For MnSbS3 (R-3), the mean nearest-neighbour distance depends on biaxial strain in the (0001) plane. Which value gives 2.4003 Å, within 0.0010 Å? rVV10 calculations in the unnamed code decide. For this search, the available settings are -2.4, -1.6, -0.8 and 0 %. Values in between cannot be calculated.

At 0 %, the first run gives 2.4255 Å. Our value is too high. Because stretching a crystal usually moves its atoms apart, the search moves toward −1.6 %. That run gives 2.4089 Å. By a straight line through the last two points, the target lies at about −2.43 %. The run at −2.4 %, the nearest setting, gives 2.4009 Å. The result matches 2.4003 Å within the tolerance. We stop here.